**Finding the biaxial strain in the (010) plane that gives PdPtSi2 (Cc) the wanted density**

The question for PdPtSi2 (Cc) is at which biaxial strain in the (010) plane its density reaches 9.465 g/cm³, within 0.020 g/cm³. I am answering it with PBE calculations in VASP. I can only run calculations at the following settings: 0, +1, +2 and +3 %.

My first calculation was at 0 %. The result is 9.769 g/cm³. The value so far was too high. Since stretching a crystal usually lowers its density, I moved to +1 %, on the side this points to, and obtained 9.667 g/cm³. Drawing a straight line through the last two results, I estimate the target at roughly +3.0 %. I ran the closest available setting, +3 %, and got 9.464 g/cm³. This meets the target within the tolerance, so I concluded the search after three runs.

Below is the full list of my runs up to this point, given in the order I ran them.

| strain (%) | density (g/cm³) |
|---|---|
| 0 | 9.769 |
| 1 | 9.667 |
| 3 | 9.464 |